Finding the pressure at which Ge2Sb2Te3SeS (Cm) reaches a set lattice parameter b

At which pressure does the lattice parameter b of Ge2Sb2Te3SeS (Cm) reach 5.815 Å, within 0.010 Å? We answer this with PET-MAD-S 1.6 calculations in UPET 0.3.1. We can only run the calculations at 0, 2, 4 and 8 GPa.

We start at 0 GPa and get 5.894 Å. Our value is too high, and pressure usually shortens the lattice parameters. The search therefore moves to 2 GPa, where we get 5.816 Å. This meets the target of 5.815 Å within the tolerance. The search is complete.